Among 12 films that contain rubidium, one with an ionisation energy of 7.1 eV is sought. The tolerance is 0.2 eV. Calculations use HSE06@PBE in GPAW and cover one candidate per run. Structures were not relaxed in this step. They had been relaxed beforehand with r2SCAN. Input data: the band gap of each candidate, from earlier calculations.

```
candidate       crystal structure                     film  band gap (eV)
RbKS3(100)                 Cmc2_1                    7.4 Å            2.7
Rb2SiI5Br(100)               I4mm                   15.8 Å            1.2
Rb2SiF6(110)                Fm-3m                   12.2 Å            8.7
Rb2ICl(110)                P4/mmm                   11.7 Å            4.4
RbAsF6(11-20)                 R-3                   11.4 Å            8.1
Rb2SnBr6(111)               Fm-3m                   12.3 Å            2.6
Rb2PdC2(11-20)              P-3m1                   10.7 Å            2.0
Rb2S(111)            antifluorite                    9.0 Å            2.6
RbYS2(11-20)                 R-3m                    8.2 Å            3.6
RbNaF2(110)                P4/mmm                    5.3 Å            6.3
RbInTe2(101)               I4/mcm                    8.5 Å            2.2
CsRb2I3(001)                    –  12 Å, Rb at the surface            4.6
```

Among films that contain rubidium, a larger band gap mostly goes with a higher ionisation energy. Earlier results show this. The search uses it as a guide.

The search starts with RbInTe2(101). The calculated ionisation energy is 5.1 eV. The result falls short. The search moves to a larger band gap. The candidate is Rb2ICl(110), at 4.4 eV. The result is 5.9 eV. The target should lie near a band gap of 7.7 eV, by a straight line through the last two results. RbAsF6(11-20) has 8.1 eV, the nearest value left. The calculation gives 11.2 eV. By a straight line through the last two points, the target needs a band gap of about 5.2 eV. Of the remaining crystals, CsRb2I3(001) is closest with 4.6 eV. It yields 6.3 eV. The last result is too low. A crystal with a larger band gap is next. This is RbNaF2(110), with a band gap of 6.3 eV. It gives 7.2 eV. The tolerance is met. This crystal is the result of the search.